## Biaxial strain in the (100) plane needed for a target in-plane stress in GaCuSeS (Cc)

Search over biaxial strain in the (100) plane for GaCuSeS (Cc). Goal: in-plane stress = -1.87 GPa within 0.30 GPa. Runs: PBE, VASP. Runs are available only at -2.4, -1.2, +1.2 and +2.4 %.

First run at +2.4 % gives 3.01 GPa. +1.2 % was chosen next because more stretching needs more tensile stress and the value so far is too high. It gives 1.57 GPa.

A line through the last two results gives about -1.7 %. Nearest setting is -1.2 %, result -1.69 GPa. This is within the tolerance around the target of -1.87 GPa, so the search ends here after three runs.